The question here is which of 11 films with (001) faces has an electron affinity of 3.901 eV, within 0.200 eV. The electron affinity is calculated with r2SCAN in VASP 6.6.1, one candidate at a time. The crystal structures were relaxed beforehand with a different method, PBE. The band gap of each candidate is known from earlier calculations and is listed below.

| candidate | crystal structure | film | band gap (eV) |
|---|---|---|---|
| SrCO3(001) | Pnma | 12.7 Å | 4.4 |
| SnSe(001) | rock salt | 12.1 Å | 0.7 |
| AlPO4(001) | P2_1 | 9.0 Å | 4.3 |
| ZnO(001) | rock salt | 13.0 Å | 1.2 |
| Li2HIO(001) | Pnma | 13.2 Å | 4.4 |
| Ba2Sr3O5(001) | – | 13 Å, Ba at the surface | 1.6 |
| KF(001) | – | 14 Å, K at the surface | 6.0 |
| Si3Ge(001) | C2/m | 13.4 Å, H-capped | 1.2 |
| CdO(001) | rock salt | 11.9 Å | 0.1 |
| Ge(001) | P4_32_12 | 10.7 Å, H-capped | 1.4 |
| MgHf2O5(001) | Cmcm | 10.5 Å | 4.2 |

Among films with (001) faces, a larger band gap has mostly gone with a smaller electron affinity in earlier results. We use this to pick the next candidate. The search begins with CdO(001), and the result is 4.917 eV. The result lies above the target, so the search moves to a larger band gap. ZnO(001), at 1.2 eV, gives 4.155 eV. From a linear estimate based on the last two results, the target should lie at a band gap of roughly 1.6 eV. We take Ba2Sr3O5(001), whose band gap of 1.6 eV is nearest, and get 0.702 eV. Since the value falls short of the target, Ge(001) was taken next because of its smaller band gap of 1.4 eV. The result is 3.848 eV. This crystal is the one the search was for. It took four runs to find it.